Using LDA in SIESTA, we calculate the transverse speed of sound of 13 crystals of three elements one by one until we find a transverse speed of sound of 3.6 km/s within 0.1 km/s. The mean nearest-neighbour distance of every candidate is already known from previous calculations. The values are collected here:

| candidate | structure | mean nearest-neighbour distance (Å) |
|---|---|---|
| In4SbP3 | P-43m | 2.582 |
| Ga2AsP | P-4m2 | 2.382 |
| CaSiGe | R3m | 2.647 |
| Pb4Te3Se | Pm-3m | 3.166 |
| Al2InAs3 | I-4m2 | 2.477 |
| InBP2 | P-4m2 | 2.160 |
| Cd2SeS | P-4m2 | 2.535 |
| Cd2SO | P4/mmm | 2.473 |
| GeSnPb2 | P-4m2 | 2.787 |
| BiSbSe3 | C2/m | 2.740 |
| Cd2HgF6 | P-3m1 | 2.296 |
| Mg3Te2Se | P3m1 | 2.668 |
| HgSnS2 | R-3m | 2.760 |

In earlier work on crystals of three elements, crystals with a larger mean nearest-neighbour distance mostly had a lower transverse speed of sound. We rely on this trend, within crystals of three elements, to pick the next candidate. For Pb4Te3Se, the first crystal we calculate, the transverse speed of sound is 1.9 km/s. The result is below target, so CaSiGe, with a smaller mean nearest-neighbour distance of 2.647 Å, is next. It gives 3.7 km/s. The search ends here, since this is the crystal we wanted.